### Minimum optical phonon frequency as a selection criterion for crystals of the NiAs type

A minimum optical phonon frequency of 62.28 cm⁻¹, within 3.00 cm⁻¹, is the target of this search among 13 crystals of the NiAs type. For each candidate, the minimum optical phonon frequency is obtained from a separate MACE-MPA-0 calculation in MACE.

The mean atomic mass of each candidate is already known and is listed in the following table.

| candidate | mean atomic mass (u) |
|---|---|
| FeSb | 88.80 |
| NbPt | 143.99 |
| PtBi | 202.03 |
| NiBi | 133.84 |
| ZrTe | 109.41 |
| CoCu | 61.24 |
| FePd | 81.13 |
| TiS | 39.96 |
| CoRu | 80.00 |
| PtSn | 156.90 |
| NiTe | 93.15 |
| NiS | 45.38 |
| PtPb | 201.14 |

For crystals of the NiAs type, it is known from earlier results that a higher mean atomic mass is mostly accompanied by a lower minimum optical phonon frequency. This trend is used to select the next candidate.

The first candidate is PtSn, for which a minimum optical phonon frequency of 77.41 cm⁻¹ is obtained.

This result is above the target, so a crystal with a higher mean atomic mass is taken next: PtPb, whose mean atomic mass is 201.14 u. It gives 66.49 cm⁻¹.

A higher mean atomic mass is sought in the next candidate because the last result lies above the target. This leads to PtBi, with 202.03 u, which gives 60.49 cm⁻¹.

The search ends here, since this crystal reaches the target of 62.28 cm⁻¹ within the tolerance after three runs.